The question in this section is which of 11 crystals of space group P2_1/m has a minimum direct gap of 0.62 eV, to within 0.10 eV. The minimum direct gap was calculated one candidate at a time with PBE in Quantum ESPRESSO 7.5.

For each of the candidates, the volume per atom is known from previous calculations. These values are given below.

| candidate | volume per atom (Å³) |
|---|---|
| HfTiSe4 | 22.289 |
| SiGe | 21.954 |
| ZrTiO4 | 11.182 |
| HfSnO4 | 11.976 |
| LaLuS3 | 24.688 |
| ZrTiS4 | 19.222 |
| NaHO | 11.404 |
| Sc3InN4 | 11.862 |
| LaLuO3 | 14.526 |
| ZrHfO4 | 11.398 |
| LaLuSe3 | 29.852 |

For crystals of space group P2_1/m, earlier results suggest that a larger volume per atom usually goes with a smaller minimum direct gap. This trend helped to decide which candidate to try next.

First, HfSnO4 was calculated, and the result is 2.69 eV.

Since the result is too high, I moved to SiGe, whose volume per atom is larger at 21.954 Å³, and this gives 0.67 eV.

Since this is within the tolerance, the search ended here with the crystal that was being looked for, having needed two runs.